## Exercise: the pressure that gives W (bcc) a chosen shortest interatomic distance

At what pressure is the shortest interatomic distance of W (bcc) equal to 2.622 Å, within 0.007 Å? We answer with PBE runs in the unnamed code. Runs are possible only at -2, -1, 0, 1.8, 4.2, 9, 18, 30, 45 and 60 GPa.

Start at 0 GPa: the result is 2.757 Å. With the value too high and given that pressure usually brings the atoms closer together, the search moves to 9 GPa. Result: 2.732 Å.

The last two runs, joined by a straight line, meet the target at about 48.6 GPa. At 45 GPa, the nearest setting, the result is 2.652 Å. A linear estimate gives about 58.5 GPa. The nearest setting that can be run is 60 GPa. It gives 2.626 Å. The result meets the target 2.622 Å within the tolerance, so no further run is needed.